At what strain along [001] under uniaxial stress does Ge4Se3S (Pm) reach a band gap of 0.795 eV, to within 0.007 eV? To find out, we run rev-vdW-DF2 calculations in Quantum ESPRESSO at several settings. You can choose from -1, -0.5, 0, +0.5 and +1 %. Other settings cannot be run.

At 0 %, the first calculation comes out at 0.775 eV. Since the result falls short and a single run shows no direction, we check −0.5 % as well. There the value is 0.812 eV. No available setting meets the target. Neighbouring settings −0.5 % and 0 % bracket 0.795 eV, yet both results fall outside the tolerance. Of the two, −0.5 % comes closest at 0.812 eV, and linear interpolation puts the target near −0.27 %.